This search goes through 10 films with (101) faces one at a time, calculating the work function with r2SCAN in the unnamed code, until one reaches 3.837 eV within 0.060 eV. From earlier work, the mean nearest-neighbour distance of each candidate is as follows.

```
candidate,crystal structure,film,mean nearest-neighbour distance (Å)
Th2Cu(101),I4/mcm,11.1 Å,2.9097
MgZnPd2(101),–,"9 Å, Mg at the surface",2.5978
ScCo2Sn3(101),–,"8 Å, Sc at the surface",2.5583
Th2Ag(101),I4/mcm,11.3 Å,3.0870
Th3Si2(101),P4/mbm,7.3 Å,2.8000
Mg2TaPt3(101),P4/mmm,11.1 Å,2.6938
Th4AgAu(101),–,"9 Å, Au at the surface",3.0645
Zr2Ni(101),I4/mcm,4.0 Å,2.4918
Co2SiSn3(101),–,"8 Å, Si at the surface",2.4600
NiRuSi4(101),P4/mmm,15.9 Å,2.3071
```

Among films with (101) faces, a larger mean nearest-neighbour distance has mostly gone with a smaller work function in earlier results. The search uses this as a guide.

We begin with Th4AgAu(101). Its work function is calculated as 3.250 eV.

That is too low, so a crystal with a smaller mean nearest-neighbour distance is next: Th3Si2(101), whose mean nearest-neighbour distance is 2.8000 Å. It gives 3.174 eV.

Th3Si2(101) went the wrong way, contrary to the rule of thumb. Clearly mean nearest-neighbour distance does not settle the matter on its own, and we carry on. Since that is too low, ScCo2Sn3(101) is run next for its smaller mean nearest-neighbour distance (2.5583 Å). It gives 3.863 eV.

That is the one. Three runs in all.